**Finding the pressure that gives GeO2 (rutile) a chosen mean nearest-neighbour distance**

Goal: a mean nearest-neighbour distance of 1.8613 Å for GeO2 (rutile), within 0.0020 Å, by choosing the pressure. Method: rigid-ion Morse, run in LAMMPS 22 Jul 2025. Only the settings 0, 4, 8, 12 and 16 GPa are open to us.

The starting point is 0 GPa. There the value is 1.8961 Å. At this point the value is too high. A known fact helps here: pressure usually brings the atoms closer together. It points the search toward 8 GPa. The value for 8 GPa is 1.8720 Å.

By a linear estimate, the target lies at about 11.6 GPa. The nearest setting available is 12 GPa, which yields 1.8616 Å. The target was 1.8613 Å. This result lies within the tolerance, so we stop after three runs.